Looking among 16 sheets that contain selenium for an electron affinity of 3.90 eV within 0.06 eV. Electron affinity is calculated for one candidate at a time, with HSE06 in VASP 6.6.1. Geometries come from an earlier relaxation with PBE.

Earlier calculations give the band gap of each candidate:

```
candidate    band gap (eV)
TiSeS                1.136
GeBiSbSe4            1.222
Hf6TeSe10S           1.178
Mo3Se4S2             1.983
Hf2TiSe2S4           1.155
Hf2TiSeS5            1.242
Zr3Se5S              1.260
Zr2PtSnSe8           0.932
AlGa5Te5Se           2.106
HfSe2                1.333
Al2SeS               2.826
MnBi2Se4             1.424
MnBi2Te2Se2          1.365
Hf3TeSe5             0.847
Ge6Pb2Se5S3          1.375
InGeBiSe4            1.184
```

Earlier results for sheets that contain selenium show that those with a larger band gap mostly have a smaller electron affinity. This guides the choice. Run 1 is MnBi2Te2Se2, with electron affinity at 4.43 eV. To bring the result down, AlGa5Te5Se was tried, having a larger band gap of 2.106 eV. It gives 3.59 eV. By a straight line through the last two points, the target lies near 1.833 eV in band gap. Mo3Se4S2 (1.983 eV) is nearest and gives 3.91 eV. This is the crystal sought, found after three runs.